Out of 11 crystals that contain oxygen, we want the one with a density of 6.889 g/cm³, give or take 0.200 g/cm³. Each candidate gets its own RPBE+D4 run in the unnamed plane-wave code. What we know going in is the mean atomic mass of every candidate:

```
candidate         structure  mean atomic mass (u)
FeO               rock salt                    36
Cu2O                  Pn-3m                    48
KTaO3      cubic perovskite                    54
NiO               rock salt                    37
BaO               rock salt                    77
SnO2               fluorite                    50
HfO2               P4_2/nmc                    70
CO2                   I-42d                    15
CaO               rock salt                    28
MnO               rock salt                    35
CoO               rock salt                    37
```

We look at earlier results for crystals that contain oxygen. Those with a higher mean atomic mass mostly show a higher density. So we choose with that in mind.

1. Let's begin with Cu2O. We get 6.164 g/cm³.
2. That's below the target. We go for a higher mean atomic mass: KTaO3, with 54 u. Result: 6.827 g/cm³.

So this is the crystal we were looking for.